The aim is to find, among 11 crystals with the Heusler structure, one with a maximum zone-centre phonon frequency without LO shift of 211 cm⁻¹ to within 7 cm⁻¹. Candidates are calculated one after another using r2SCAN in VASP 6.6.1.

Earlier calculations give the volume per atom of each candidate, as listed below.

| candidate | volume per atom (Å³) |
|---|---|
| NbAlRu2 | 14.58 |
| MnNi2Sb | 13.71 |
| Co2CuSn | 12.69 |
| Sr2AuAs | 27.61 |
| CuRh2Sn | 14.63 |
| MnInNi2 | 13.73 |
| Ni2SiGe | 11.80 |
| MnAlFe2 | 12.41 |
| TiCo2Hg | 13.62 |
| MgIr2Si | 13.37 |
| NbPtRu2 | 15.17 |

For crystals with the Heusler structure, earlier results indicate that the maximum zone-centre phonon frequency without LO shift is mostly lower where the volume per atom is larger. This trend guides the choice.

For the first candidate, MnAlFe2, the maximum zone-centre phonon frequency without LO shift comes out as 322 cm⁻¹. Since the result exceeds the target, the next candidate is NbPtRu2, with a larger volume per atom of 15.17 Å³. Its result is 147 cm⁻¹. A linear estimate puts the target at a volume per atom of about 14.16 Å³. Of the remaining crystals, NbAlRu2 is nearest, at 14.58 Å³, and it yields 308 cm⁻¹. A larger volume per atom is needed after this high result, and CuRh2Sn, at 14.63 Å³, is calculated next, giving 210 cm⁻¹. The result matches the target of 211 cm⁻¹ within the tolerance, so this is the crystal that was looked for.